Screening crystals that contain oxygen by band gap

The target is a band gap of 5.54 eV, with a tolerance of 0.20 eV. There are 13 crystals that contain oxygen to choose from. Each band gap comes from an MN15 calculation in VASP 6.6.1. The input structures had been relaxed with r2SCAN.

Below is the mean atomic mass of each candidate, known before the search.

```
candidate  structure  mean atomic mass (u)
BaSO4           Cmcm                    39
Sn2SO3          R-3m                    53
MgSO4           Cmcm                    20
SrFeO2        P4/mmm                    44
HfGeO4        I4_1/a                    53
Sn4S7O           R3m                    60
BaPb3O4         I4mm                   103
SrCrO2        P4/mmm                    43
SnSO            Imma                    56
CdSO4           Cmcm                    35
CaSO4           Cmcm                    23
BaTiO3          P4mm                    47
SnO2           Fd-3m                    50
```

Candidates are chosen with one trend in mind. In earlier results for crystals that contain oxygen, those with a higher mean atomic mass mostly show a smaller band gap. The first crystal tried is SnSO, with a band gap of 3.41 eV. The value is too low. The next crystal, BaSO4, has a lower mean atomic mass of 39 u. The result is 8.81 eV. From a straight line through the last two results, the mean atomic mass should be about 49 u. SnO2, with 50 u, is the nearest one left. It gives 5.42 eV. The search is complete after three runs. This crystal meets the target.